To find the share of Se replaced by S that brings the band gap of CdPb3Te2Se2 (R-3m) to 0.804 eV (within 0.008 eV), I ran a series of r2SCAN calculations with GPAW. Only the following settings are available for the runs: 0, 33.3, 50, 83.3 and 100 %.

Starting at 83.3 %, the run gives 0.859 eV.

Too high, but a single run doesn't show the trend. A second run at 50 % gives 0.809 eV. That meets the target within the tolerance, and the search ends here.